We're searching for the pressure that gives MgTe (P4_2/mnm) a minimum direct gap of 2.46 eV, plus or minus 0.01 eV, by running PBEsol in the unnamed code at several settings. We can only run the calculation at a fixed set of settings, namely 0, 0.5, 1 and 1.5 GPa.

Starting at 0 GPa, the result is 2.35 eV. So the opening run was at the edge of the range, and it gave too low a value. There is no room to go further out, which means every remaining candidate is on one side. We take 0.5 GPa next and get 2.39 eV.

A straight line through the last two results hits the target at roughly 1.37 GPa. The nearest setting to that is 1.5 GPa, which gives 2.46 eV. Since this is within the tolerance of the target value, there is no need for another run.